**Selecting among crystals of space group I-4 by minimum direct gap**

We search 10 crystals of space group I-4 for a minimum direct gap of 2.774 eV, allowing 0.100 eV. One candidate at a time is calculated with r2SCAN in VASP 6.6.1. The crystal structures had been relaxed with PBEsol before these calculations. Known values of the mean atomic mass for the candidates are listed here.

```
candidate   mean atomic mass (u)
ZrHfGe2O8                   45.2
YV2InO8                     36.1
BaSrWMoO8                   52.7
AlInCu2Se4                  73.1
Zr2TiGeO8                   35.9
Li2AlInTe4                  83.3
ZrHfSn2O8                   52.9
ZrSnSe4                     87.6
Li2AlInSe4                  58.9
GaNO4                       24.6
```

Guide for the search: in earlier results for crystals of space group I-4, a higher mean atomic mass mostly came with a smaller minimum direct gap.

For the first candidate, GaNO4, the result is 5.614 eV. The result is too high. With a higher mean atomic mass of 58.9 u, Li2AlInSe4 is next and gives 2.779 eV. This is the crystal sought. It was found after two runs.